I ask at which share of Br replaced by Cl the density of Rb2InAgBr6 (Fm-3m) reaches 3.98 g/cm³, within 0.04 g/cm³, and answer it with PET-MAD-S 1.6 calculations in UPET. Calculations can be done at 0, 16.7, 50, 83.3 and 100 % and at no other settings.

The first run, at 16.7 %, gives 4.28 g/cm³. This lies too high, but from one point I cannot tell which way the setting should move. A second run at 0 % gives 4.40 g/cm³. On a straight line through the last two runs the target lies at about 58 %, so I go to 50 %, the nearest setting on offer. It gives 4.01 g/cm³. With this value inside the tolerance, the search is complete after three runs.